Which of 8 crystals that contain antimony has a bulk modulus of 24.91 GPa, within 3.00 GPa? Calculations with AM05 in VASP are run for one candidate at a time.

The starting point is the formation energy of each candidate, taken from earlier calculations. The table lists them.

| candidate | formation energy (eV/atom) |
|---|---|
| B4Sb3As (P-43m) | 0.31 |
| In3Sb2P (Imm2) | -0.11 |
| MgAuSb (half-Heusler) | -0.43 |
| B4SbAs3 (P-43m) | 0.12 |
| KAg2Sb (Heusler) | 0.07 |
| KLi2Sb (Heusler) | -0.47 |
| In4Sb3P (P-43m) | -0.09 |
| Al3SbAs2 (I-4m2) | -0.26 |

The choice among candidates rests on a trend seen earlier for crystals that contain antimony. There, a higher bulk modulus mostly accompanies a higher formation energy. B4SbAs3 is calculated first. The result is 128.31 GPa. The target lies below this value. The next crystal should have a lower formation energy, and MgAuSb, at -0.43 eV/atom, is chosen. Its result is 79.00 GPa. This result is too high. A crystal with a lower formation energy is taken next. This is KLi2Sb, with a formation energy of -0.47 eV/atom, and it gives 25.07 GPa. This crystal meets the target of 24.91 GPa within the tolerance. Three runs were needed in total.